### Finding the strain along [0001] under uniaxial stress that gives ZrSn3S8 (R-3m) a chosen minimum direct gap

The aim is to find the strain along [0001] under uniaxial stress at which the minimum direct gap of ZrSn3S8 (R-3m) reaches 0.634 eV, within 0.004 eV. Calculations with AM05 in VASP answer this. Before these calculations, all structures were relaxed with PBE. Each calculation must use one of the settings -0.8, 0, +0.8 and +1.6 %. Settings outside this list are not available.

The first run, at 0 %, gives 0.695 eV. This value is too high. A single run does not show which way to go, so a second run is made at +0.8 %. It gives 0.665 eV. Following a straight line through the two latest results, the target should lie near +1.63 %. The run is made at +1.6 % and yields 0.635 eV. This result lies within the tolerance, so the search ends here.